In this example we want to find the pressure at which the density of ZrRu2MoN2 (P4mm) comes to 9.62 g/cm³, within 0.01 g/cm³. We answer this with calculations using LDA in VASP. Only 0, 2, 4, 6 and 8 GPa are available as settings for the runs, and any answer must be chosen from among them.

To get started, we calculate at 8 GPa and obtain 9.68 g/cm³. Since the result so far is too high and since pressure raises the density, the sensible next step is 4 GPa. Running it gives 9.54 g/cm³. The last two runs define a straight line that crosses the target at around 6.3 GPa. At 6 GPa, the closest setting to that, the result is 9.61 g/cm³. That result is close enough to the target, 9.62 g/cm³, and the search ends after three runs.